Which of the crystals of three elements has the wanted band gap?

Using HSE06 in VASP 6.6.1, we calculate the band gap of 13 crystals of three elements one at a time until one reaches 3.11 eV, within 0.20 eV. Before these calculations, we relax the crystal structures with PBEsol. Our starting point is the mean atomic mass of each candidate, listed below.

| candidate | structure | mean atomic mass (u) |
|---|---|---|
| Ba3Te2Se | P3m1 | 124.4 |
| MgCdF4 | Cmmm | 35.5 |
| Sr3SeS2 | P-3m1 | 67.7 |
| BeGeSb2 | P3m1 | 81.3 |
| CaClF | P4/nmm | 31.5 |
| NbAlF8 | Amm2 | 27.2 |
| In7As6P | R3 | 91.7 |
| SrTiO3 | P6_3/mmc | 36.7 |
| CsAuO | Cmcm | 115.3 |
| PbSbO3 | Fm-3m | 75.4 |
| Ba2NCl | R-3m | 81.0 |
| NbCu3O4 | P-43m | 43.4 |
| Mg2AsI | R3m | 62.6 |

The choice follows a trend seen in earlier results for crystals of three elements. Those with a higher mean atomic mass mostly have a smaller band gap.

1. First we calculate BeGeSb2, which gives a band gap of 0.00 eV.
2. The value is too low. Next comes SrTiO3, whose mean atomic mass of 36.7 u is lower, and it gives 3.30 eV.

SrTiO3 gives 3.30 eV, which meets the target of 3.11 eV.